Target: a band gap of 3.300 eV (tolerance 0.005 eV) for Sn3PbO4 (single layer), adjusted through the strain along a shortest lattice vector under uniaxial stress. Method: HSE06@PBE, GPAW. The structures used in these calculations had previously been relaxed with PBEsol. Within this data set, the setting takes the values -1.2, 0, +1.2 and +2.4 % only.

At 0 %, the first calculation yields 3.354 eV. The result lies above the target. A second run at +1.2 %, needed to establish the direction, gives 3.321 eV. From a straight line through the previous two runs, the target is expected at about +2.0 %. The next run was therefore made at +2.4 % and gives 3.298 eV. This is within the tolerance, and the search ends after three runs.

The complete set of runs, in the order performed, is given in the following table.

| strain (%) | band gap (eV) |
|---|---|
| 0 | 3.354 |
| 1.2 | 3.321 |
| 2.4 | 3.298 |